The target is a uniaxial stress of 1.5 GPa for NiCuPd2Sn4 (C2/m), within 0.2 GPa. We calculate with r2SCAN in the unnamed plane-wave code to locate the strain along [001] under uniaxial stress that gives it. Runs are available at -2.4, -1.2, +1.2 and +2.4 % and at no other setting.

The search begins at +1.2 %, which gives 0.8 GPa. It is known that more stretching needs more tensile stress. As the present result is too low, the search continues with +2.4 % and finds 1.5 GPa. With this the search reaches 1.5 GPa within the tolerance and stops.